In this example we wanted to know at which share of S replaced by Te the mean nearest-neighbour distance of Ga8Se5S3 (single layer) reached 2.4895 Å, within 0.0040 Å. We answered this with PBEsol calculations in GPAW. We could only run calculations at 0, 33.3, 66.7 and 100 %, so we limited the search to these settings.

The first run, at 33.3 %, gave 2.4292 Å.

The result was too low. With only one point we could not know which way to go, so a second run at 0 % followed. It gave 2.3990 Å.

We drew a straight line through the last two results. It crossed the target at about 100 %, so we ran the nearest available setting, 100 %, and got 2.4868 Å.

That was close enough, and the search ended here.